Crystals of space group P-4m2 that contain nitrogen screened by formation energy

Calculations with LDA in VASP 6.6.1 are used to find which of 14 crystals of space group P-4m2 that contain nitrogen has a formation energy of -1.315 eV/atom. Candidates are taken one by one, and a deviation of up to 0.060 eV/atom is accepted.

The volume per atom of each candidate is known from earlier calculations:

| candidate | volume per atom (Å³) |
|---|---|
| Ga2PN | 15.0 |
| RbInCuN2 | 18.6 |
| InBN2 | 9.7 |
| GaAlN2 | 10.7 |
| RbYCuN2 | 19.8 |
| RbScCuN2 | 17.6 |
| AlGaIn2N4 | 12.7 |
| In2PN | 19.5 |
| RbGaCuN2 | 16.6 |
| B2PN | 8.5 |
| AlGa2AsN4 | 11.8 |
| Al2PN | 14.5 |
| AlBN2 | 7.9 |
| In2SbN | 22.9 |

The search relies on a trend seen in earlier results for crystals of space group P-4m2 that contain nitrogen. Those with a larger volume per atom mostly have a higher formation energy. The first calculation, for In2PN, gives -0.052 eV/atom. The value lies above the target, so the next candidate needs a smaller volume per atom. AlBN2, with 7.9 Å³, gives -1.320 eV/atom. The result meets the target value -1.315 eV/atom. This crystal is the one sought, found after two runs.